### Volume per atom of crystals that contain gallium: search for a target value

Which of 11 crystals that contain gallium has a volume per atom of 15.41 Å³, within 0.70 Å³? The volume per atom is calculated with PBEsol in VASP, one candidate at a time. Known values of the mean atomic mass for all candidates are given below.

```
candidate,mean atomic mass (u)
Al7GaN8 (P3m1),23.17
Al3Ga2Sb2As3 (R3m),68.87
GaIn2P3 (Cm),65.38
AlGaIr2 (P4/mmm),120.29
Y2Sc4GaN7 (I4mm),37.53
Al3Ga2Sb5 (C2),82.92
TaVBe2Ga2 (P-6m2),64.89
GaIn3Bi2Sb2 (Cm),134.46
AlGa5PN5 (P3m1),39.72
Sc2AlGa3N6 (Cm),34.18
Y2GaN3 (P3m1),48.26
```

The choice among crystals that contain gallium is guided by earlier results. Within crystals that contain gallium, a higher mean atomic mass mostly comes with a larger volume per atom.

1. For Y2Sc4GaN7, the first candidate, the volume per atom comes out as 12.04 Å³.
2. The result falls short of the target. AlGa5PN5, whose mean atomic mass is higher at 39.72 u, follows and gives 12.44 Å³.
3. This is too low, so a crystal with a higher mean atomic mass is next: Y2GaN3, at 48.26 u. It gives 15.72 Å³.

This crystal satisfies the target, and no further candidates are needed.